# Finding the biaxial strain in the (001) plane that gives Si (diamond) the desired maximum zone-centre phonon frequency without LO shift

The search described below seeks the biaxial strain in the (001) plane at which Si (diamond) has a maximum zone-centre phonon frequency without LO shift of 530 cm⁻¹, within 1 cm⁻¹, with every run done with AM05 in SIESTA 5.4.2. Runs are available at -2.4, -1.6, -0.8 and 0 % and at no other settings, which means the setting in question can only be one of these.

The first run, at 0 %, gives 519 cm⁻¹.

The first run sat at one end of the available settings, and its value came out too low. That left settings on one side only, so the search moved to -0.8 %, which gave 524 cm⁻¹.

A straight line through the last two runs reaches the target at about -1.76 %, so the nearest available setting, -1.6 %, is taken next and gives 531 cm⁻¹.

This satisfies the tolerance, and the search is complete.